Using r2SCAN+rVV10 in VASP, I searched for the pressure at which the mean nearest-neighbour distance of YCd3 (Fm-3m) equals 3.034 Å, within a tolerance of 0.003 Å. Runs are possible only at the following settings: 0, 1, 2, 3 and 4 GPa.

A first run at 0 GPa gave a value of 3.071 Å. It is known that pressure usually brings the atoms closer together. As the value was too high, the next run used 2 GPa, and the result was 3.044 Å. A linear estimate from the last two runs places the target at about 2.7 GPa. I ran the nearest available setting, 3 GPa, and obtained 3.032 Å. With this result the target is met within the tolerance, after three runs.